Target: an effective hole mass of 0.833 mₑ for GaAlN2 (P3m1), within 0.060 mₑ. Parameter: biaxial strain in the (0001) plane. Method: PBE in VASP. Calculations are available only at the following settings: -1, -0.5, 0, +0.5 and +1 %.

The first run, at 0 %, gives 0.660 mₑ. As the value is too low and one run gives no direction, a second calculation is performed at +1 %, with the result 3.065 mₑ. With the target between the values at 0 % and +1 %, the next setting is +0.5 %. The result is 0.798 mₑ. This is within the tolerance, and the search ends.